### Selecting from crystals of space group P4/mmm by maximum zone-centre phonon frequency without LO shift

Among 14 crystals of space group P4/mmm, we seek one with a maximum zone-centre phonon frequency without LO shift of 245.65 cm⁻¹ ± 20.00 cm⁻¹, computing candidates in turn with SevenNet-l3i5 using SevenNet. Already known for all candidates is the mean atomic mass, shown below.

```
candidate   mean atomic mass (u)
RbNb4O5F                   50.55
YInP2                      66.42
Ru2SiGe                    75.71
Ca2TaAlO6                  38.41
SrCa2Zr3O9                 39.03
Cs2CuPBr6                  83.98
ZrAl6W                     54.62
ScTaGe2O6                  46.72
Ba2GaSbO6                  56.21
Ca2ZnCdSe4                 71.73
TiAl5CoMo                  42.21
Ba2HfNbO6                  64.21
TaCuIr2                   157.23
TiAl2Bi3O9                 58.18
```

Among crystals of space group P4/mmm, a higher mean atomic mass has mostly gone with a lower maximum zone-centre phonon frequency without LO shift in earlier results, and this guides the search.

For Ba2HfNbO6, the first candidate, the maximum zone-centre phonon frequency without LO shift is 643.42 cm⁻¹. This is too high, so a crystal with a higher mean atomic mass follows: Cs2CuPBr6 (83.98 u), giving 227.93 cm⁻¹. The search stops here: this is the crystal sought.